Zn5Se2S3 (R3m): the biaxial strain in the (10-10) plane for a given minimum direct gap

The question is which biaxial strain in the (10-10) plane brings the minimum direct gap of Zn5Se2S3 (R3m) to 1.47 eV within 0.01 eV. It is answered by runs with LDA in VASP. Runs are possible only at -1.5, 0, +1.5 and +3 %.

The first run is at +1.5 % and gives 1.25 eV. The value is too low. A single run gives no direction, so the next try is at 0 %. The result is 1.45 eV. The last step went the right way, but not far enough. The next run goes further, to -1.5 %. It gives 1.47 eV. This is within the tolerance of the target. The search ends with three runs in total.